Screening crystals of space group P3_121 for a chosen density

This section records a search among 8 crystals of space group P3_121 for one with a density of 2.29 g/cm³, within 0.30 g/cm³. Each candidate was calculated in turn with PBEsol in the unnamed code.

I already had the mean atomic mass for each candidate, as given below.

```
candidate  mean atomic mass (u)
IrGe4                     96.55
W                        183.84
S                         32.06
InSb                     118.29
Li                         6.94
Cs                       132.91
HgTe                     164.09
CuCl                      49.50
```

Among crystals of space group P3_121, earlier results show that those with a higher mean atomic mass mostly have a higher density. I used this to guide the choice.

The first candidate is IrGe4, and its density comes out as 9.27 g/cm³. That is too high, so I turned next to a crystal with a lower mean atomic mass: S, whose mean atomic mass is 32.06 u. It gives 2.22 g/cm³. I therefore take this crystal as the answer to the search, after two runs in total.